Search for a prescribed minimum direct gap among crystals of three elements

This search identifies, among 13 crystals of three elements, a crystal whose minimum direct gap equals 2.18 eV within 0.20 eV, calculating one candidate at a time (PBE, GPAW). Geometries come from an earlier relaxation with PBEsol.

Already known for all candidates is the mean atomic mass, shown below.

| candidate | mean atomic mass (u) |
|---|---|
| Sr3MgO4 (P4/mmm) | 44 |
| ZrTiO4 (P-4m2) | 34 |
| CaTiO3 (cubic perovskite) | 27 |
| HfTiO4 (I4_1md) | 48 |
| Y3TaO7 (Cmme) | 51 |
| Ca3CdO4 (P4/mmm) | 37 |
| AlCoO3 (R-3) | 27 |
| AuBiO2 (P3m1) | 109 |
| Al3GaP4 (P-43m) | 34 |
| Al4GeO8 (C2/m) | 24 |
| MgBe2P2 (P-3m1) | 21 |
| Li2SnF6 (P-31m) | 27 |
| LiPF6 (R-3) | 19 |

Earlier results show that crystals of three elements with a higher mean atomic mass mostly have a smaller minimum direct gap. The selection follows this trend.

The calculation begins with Sr3MgO4 and yields 3.09 eV. The value is too high. Y3TaO7, with a higher mean atomic mass (51 u), gives 2.22 eV. This crystal fulfils the requirement, and the search is complete after two runs.